### Maximum atomic spin moment among films with (10-10) faces

This section looks for a maximum atomic spin moment of 2.2 μB, to within 0.1 μB, among 9 films with (10-10) faces. The maximum atomic spin moment of each candidate is computed separately with PBEsol in the unnamed code. The mean nearest-neighbour distance of each candidate, known from earlier calculations, is listed below.

| candidate | crystal structure | film | mean nearest-neighbour distance (Å) |
|---|---|---|---|
| GdMgGa(10-10) | P-62m | 6.3 Å | 2.8228 |
| Ba2TiMnTeSe5(10-10) | – | 12 Å, Te at the surface | 2.6379 |
| CrF3(10-10) | R-3c | 5.7 Å | 1.8124 |
| MgCo2(10-10) | P6_3/mmc | 12.3 Å | 2.4475 |
| MnPdGe(10-10) | P-62m | 16.2 Å | 2.5365 |
| Mn2ZnO6(10-10) | P-31m | 12.4 Å | 1.7645 |
| FeCo8Ni3(10-10) | P-31m | 3.7 Å | 2.3148 |
| Mn2P(10-10) | P-62m | 15.6 Å | 2.2847 |
| ZrMn2(10-10) | P6_3/mmc | 4.2 Å | 2.4466 |

The choice is guided by earlier results for films with (10-10) faces, in which a larger mean nearest-neighbour distance mostly coincides with a larger maximum atomic spin moment.

Starting with MnPdGe(10-10), the result is 3.5 μB. This lies above the target. With its smaller mean nearest-neighbour distance of 2.2847 Å, Mn2P(10-10) is calculated next and gives 2.5 μB. This is too high, so a crystal with a smaller mean nearest-neighbour distance is next: CrF3(10-10), with a mean nearest-neighbour distance of 1.8124 Å. It gives 2.2 μB. This result lies within the tolerance, so this crystal is the one looked for.